# Selection of crystals that contain phosphorus by exciton binding energy

The task is to identify which of 9 crystals that contain phosphorus has an exciton binding energy of 0.75 eV, within 0.02 eV. The exciton binding energy is calculated for one candidate at a time with HSE06+BSE in VASP. The calculations were performed on structures that had been relaxed beforehand with r2SCAN.

The candidates and their refractive index at 589 nm with excitons, as obtained in earlier calculations, are listed in the table below.

```
candidate,structure,"refractive index at 589 nm, with excitons"
SiBPN4,R3,2.025
P3N5,Imm2,2.279
NaPN2,I-42d,2.006
YPO4,I4_1/amd,1.829
ScPO4,I4_1/amd,1.936
Ba3P2O8,R-3m,1.861
AlPS4,I-4,2.401
AlPO4,I-4,1.481
Mg2PN3,Cmc2_1,2.068
```

Earlier results for crystals that contain phosphorus show that those with a higher refractive index at 589 nm with excitons mostly have a smaller exciton binding energy. This guides the choice of the next candidate.

The first candidate is P3N5, whose exciton binding energy comes out as 0.51 eV. With the result too low, a candidate with a lower refractive index at 589 nm with excitons is selected, namely Mg2PN3 at 2.068. It yields 0.74 eV. This crystal meets the target of 0.75 eV within the tolerance and is the one sought.